# Determination of the share of Ca replaced by Ag at which Ca (fcc) attains a specified density

Calculations with PBEsol in Quantum ESPRESSO are used to establish the share of Ca replaced by Ag that gives Ca (fcc) a density of 5.22 g/cm³, to within 0.50 g/cm³. Only the settings 0, 25, 50, 75 and 100 % can be used for runs.

The initial run is carried out at 0 % and gives 1.64 g/cm³. At the outermost setting used in the first run, the value came out too low, which leaves only the settings on one side. Of these, 25 % is taken next and gives 3.11 g/cm³. On a straight line through the last two results the target lies near 61 %. This is approximated by 50 %, which gives 5.10 g/cm³. With this result inside the tolerance, the search is complete after three runs.